This search looked for the share of S replaced by Se that brought the lattice parameter b of ZrS2 (single layer) to 6.721 Å, within 0.008 Å, using GFN1-xTB calculations in tblite. The calculations could be set up only at the following settings: 0, 25, 50, 75 and 100 %.

The first run, at 75 %, gave 6.669 Å. The value fell short of the target, and one run alone gave no direction. A run at 100 % followed and gave 6.722 Å. Since this lay within the tolerance, the search was complete.